The objective was a work function of 4.85 eV, within 0.03 eV, from one of 9 films with (101) faces that contain copper. Candidates were calculated one after another in CP2K 2026.2 with PBE.

Values of mean nearest-neighbour distance for all candidates, taken from previous calculations, were as follows.

| candidate | crystal structure | film | mean nearest-neighbour distance (Å) |
|---|---|---|---|
| NiCu(101) | – | 8 Å, Cu at the surface | 2.44 |
| Ni2CuAg(101) | – | 8 Å, Ag at the surface | 2.44 |
| Al4CuRh(101) | – | 8 Å, Rh at the surface | 2.46 |
| Al4CuPt(101) | P4/mmm | 10.1 Å | 2.50 |
| AlNi2Cu(101) | – | 8 Å, Al at the surface | 2.44 |
| Al4CuRu(101) | – | 8 Å, Ru at the surface | 2.43 |
| Cu3SeO2(101) | – | 8 Å, Se at the surface | 2.00 |
| CuO(101) | – | 8 Å, O at the surface | 1.89 |
| Ni2CuRu(101) | – | 8 Å, Ru at the surface | 2.44 |

Previous results for films with (101) faces that contain copper had shown that a larger mean nearest-neighbour distance was mostly accompanied by a smaller work function, and the next pick was based on this.

The first candidate was CuO(101), with a work function of 5.63 eV. Since the value exceeded the target, Al4CuRu(101) was chosen for its larger mean nearest-neighbour distance of 2.43 Å. The result was 4.71 eV. With the result too low, the search moved to a smaller mean nearest-neighbour distance: Cu3SeO2(101) (2.00 Å), which gave 4.87 eV. This crystal satisfied the criterion, and the search was closed.